Target: an ionisation energy of 3.3 eV, within 0.1 eV, among 14 films that contain silicon. Candidates are calculated one at a time with PBEsol in VASP 6.6.1.

Band gap from earlier calculations, by candidate:

| candidate | crystal structure | film | band gap (eV) |
|---|---|---|---|
| K2SiF6(110) | Fm-3m | 8.6 Å | 6.867 |
| ZnSiN2(11-20) | P3m1 | 7.6 Å | 1.094 |
| SiGeSn(100) | Ima2 | 4.1 Å, H-capped | 1.766 |
| Zr3Si3N6Cl2F4(010) | – | 7 Å, Cl at the surface | 2.740 |
| Si2CN4(100) | Aea2 | 11.0 Å | 3.708 |
| SiGe4Sn(100) | Imm2 | 6.1 Å, H-capped | 1.004 |
| Zn2SiO4(010) | Pbam | 9.4 Å | 2.018 |
| SiSn(11-20) | wurtzite | 8.4 Å, H-capped | 1.468 |
| SiGe(110) | zinc blende | 13.7 Å, H-capped | 0.814 |
| Si5Sn(11-20) | P3m1 | 6.0 Å, H-capped | 1.378 |
| GeSiC2(11-20) | R3m | 7.9 Å, H-capped | 2.072 |
| CeFeSi(100) | P4/nmm | 4.0 Å | 0.166 |
| ZnSi2SnO6(001) | C2/c | 5.1 Å | 3.968 |
| Si2Ge3Sn(100) | I-4m2 | 4.0 Å, H-capped | 1.383 |

Earlier results for films that contain silicon show that those with a larger band gap mostly have a higher ionisation energy. This guides the choice of candidates.

1. Starting with Zn2SiO4(010), the calculation gives 5.7 eV.
2. Above target. CeFeSi(100), whose band gap is smaller at 0.166 eV, gives 3.3 eV.

This is the crystal that was sought. The search ends.